For PbTiO3 (P4mm), the strain along [001] under uniaxial stress required to bring the volume per atom to 12.32 Å³, within 0.01 Å³, was established by a series of PET-OMAD-S calculations with UPET. No runs are possible at settings other than -4.5, -3, -1.5 and 0 %.

A value of 12.61 Å³ resulted from the initial run at 0 %. The value obtained so far was too high. Since stretching a crystal usually gives it more volume, the search moved to −1.5 %, which gave 12.54 Å³. A further step in the same direction was taken to −3 %, because the previous one had fallen short. This gave 12.43 Å³. From a straight line through the two most recent points, the target is expected at about −4.5 %. The run at −4.5 %, the nearest available setting, yielded 12.32 Å³. With this value, the target is reproduced within the tolerance, and the search was terminated.